To determine the biaxial strain in the (11-20) plane at which SiO2 (P6_222) attains a volume per atom of 13.77 Å³, within 0.02 Å³, a series of LDA calculations was carried out in Quantum ESPRESSO 7.5. Calculations are available only at 0, +1, +2 and +3 %, so the search is confined to these settings.

The value obtained at +1 %, the starting point, is 13.65 Å³. It is known that stretching a crystal usually gives it more volume. As the result so far was too low, the search continued with +3 %, yielding 13.89 Å³. A straight line through the last two results reaches the target at about +2.0 %. The nearest available setting is +2 %, which gives 13.77 Å³. That result falls within the tolerance, which brought the search to an end.